The mean nearest-neighbour distance of Na2Bi2TeS3 (Cm) depends on the thickness of a film with (010) faces, and the task is to find the setting at which it equals 2.7120 Å within 0.0040 Å. All calculations use PBE in GPAW. The calculations are possible at the settings 4.2, 6.3, 8.3 and 10.4 Å and at no others.

Starting at 6.3 Å, the calculation returns 2.6664 Å.

Because the result is too low and a single run cannot reveal the direction to take, a further calculation follows at 8.3 Å. It gives 2.6735 Å.

This moved towards the target without reaching it. Continuing in the same direction, a run at 10.4 Å gives 2.7117 Å.

The value now agrees with the target of 2.7120 Å within the tolerance, and the search is complete after three runs.